### How to search films that contain indium for a target band gap

Our goal is a crystal with a band gap of 0.6 eV, within 0.1 eV, chosen from 9 films that contain indium. The calculations use PBEsol in the unnamed plane-wave code, and we run them for one candidate at a time.

Here are the candidates together with their mean nearest-neighbour distances, taken from earlier calculations.

```
candidate             crystal structure                     film  mean nearest-neighbour distance (Å)
La2ScInO6(010)                   P2_1/c                   11.3 Å                               2.1373
In4AsP3(11-20)                        –  10 Å, As at the surface                               2.5403
AlInSbAs(11-20)                    P3m1                   17.3 Å                               2.5455
Ga4InP5(11-20)                      R3m                    3.9 Å                               2.3080
In20As3P15N2(11-20)                   –   10 Å, N at the surface                               2.4649
Ba5In6Pb9(0001)                       –  14 Å, In at the surface                               3.3584
In20Sb2As3P15(11-20)                  –  10 Å, Sb at the surface                               2.5441
Ga2In2AsN3(11-20)                   R3m                    3.5 Å                               1.9682
Li2InSbSe4(100)                   I-4m2                   11.1 Å                               2.6553
```

Earlier calculations on films that contain indium show a trend that guides our choice: crystals of this kind with a larger mean nearest-neighbour distance mostly have a smaller band gap.

We start with Ga2In2AsN3(11-20), whose band gap comes out as 1.7 eV. Since the value exceeds the target, the next candidate should have a larger mean nearest-neighbour distance. The calculation for In20As3P15N2(11-20), whose mean nearest-neighbour distance is 2.4649 Å, gives 0.8 eV. A linear estimate from the last two results suggests a mean nearest-neighbour distance of about 2.5753 Å. Among the crystals still left, AlInSbAs(11-20) is nearest, at 2.5455 Å. Its result is 0.6 eV. Because this result is within the tolerance, this crystal is the one we were looking for.